### GeSn3Pb4 (P2): transverse strain against strain along [001] under uniaxial stress

At which strain along [001] under uniaxial stress does the transverse strain of GeSn3Pb4 (P2) reach -0.673 %, within 0.070 %? Calculations with PBEsol in GPAW 26.7.0 answer this. The choice of setting is limited to -2, -1, +1 and +2 %.

The calculation at -2 % comes first. It gives 0.742 %. The value so far is too high. We know that a crystal that is stretched in one direction usually shrinks across it. So the next setting is -1 %. It gives 0.365 %.

The last two runs give a straight line. It reaches the target at about +1.8 %. We run at +2 %, the nearest setting, and get -0.710 %. The result is close enough to -0.673 %. The search ends after three runs.